### Searching films that contain oxygen for a given ionisation energy

Among 9 films that contain oxygen, we are looking for one with an ionisation energy of 4.818 eV, within 0.100 eV. We compute the ionisation energy for one crystal after another, using r2SCAN+D3(BJ)-ATM in the unnamed code. Before any of this, the structures had already been relaxed with r2SCAN. From earlier calculations, we already know the band gap of each candidate:

```
candidate         crystal structure    film  band gap (eV)
ZrHf3O8(100)                   Cmmm   6.8 Å          4.561
TiO2(11-20)                  P6_222   6.7 Å          3.162
LiNbO2(11-20)              P6_3/mmc   4.3 Å          0.217
LiNbO3(001)                    C2/c  19.6 Å          3.197
KNa2AsO4(100)                 I-42m  14.3 Å          3.902
MgZn4O5(110)                 I4/mmm   8.5 Å          1.700
AlInCu2O4(10-10)              P-3m1   8.0 Å          0.653
LaYO3(10-10)                    R32   6.9 Å          3.235
ScIn2Cu3O6(010)                C2/m   9.8 Å          0.864
```

Earlier results give a useful rule for films that contain oxygen: where the band gap is larger, the ionisation energy is mostly higher as well. We let this guide the choice.

The first candidate is ZrHf3O8(100), which gives 7.737 eV. The result exceeds the target. The next choice, MgZn4O5(110), has a smaller band gap of 1.700 eV and gives 5.083 eV. The result exceeds the target, so a smaller band gap is needed. AlInCu2O4(10-10) has 0.653 eV and gives 4.819 eV. So this crystal is the one we wanted, and we are done.